We search among 14 crystals of the WC type for one with an elastic constant C12 of 137.66 GPa. A difference of 5.00 GPa is allowed. Each candidate is calculated in turn with PET-OMAD-S in UPET. Below is the formation energy of each candidate, as found in earlier calculations.

| candidate | formation energy (eV/atom) |
|---|---|
| ZrN | -1.57 |
| TiS | -1.66 |
| NbC | -0.25 |
| TaP | -1.01 |
| NbN | -1.35 |
| MoC | -0.22 |
| ZrTe | -0.99 |
| IrRu | -0.02 |
| WP | -0.49 |
| WC | -0.24 |
| TaC | -0.25 |
| HfN | -1.59 |
| LiIr | -0.18 |
| MoN | -0.53 |

We choose the next candidate with a rule from earlier results. For crystals of the WC type, the elastic constant C12 is mostly higher when the formation energy is higher. The first candidate is TaC. Its elastic constant C12 comes out as 149.70 GPa. This lies above the target. So we move to a lower formation energy. WP has -0.49 eV/atom and gives 138.64 GPa. So this is the crystal we were looking for.